Finding the biaxial strain in its plane that gives Sb4Se3S3 (single layer) a target minimum direct gap

We search for the biaxial strain in its plane that brings the minimum direct gap of Sb4Se3S3 (single layer) to 1.15 eV ± 0.01 eV. All runs use PBEsol in SIESTA. The geometries used here come from a prior r2SCAN relaxation. Runs are possible only at 0, +1, +2 and +4 %.

At 0 %, the first run gives 1.20 eV. The starting setting was at the edge of the range, and its value is too high. So the search can only move one way. Next is +2 %, with a result of 1.08 eV.

Drawing a straight line through the last two results gives about +0.8 %. At +1 %, the nearest setting, the result is 1.15 eV. The result meets the target of 1.15 eV within the tolerance. The search ends after three runs.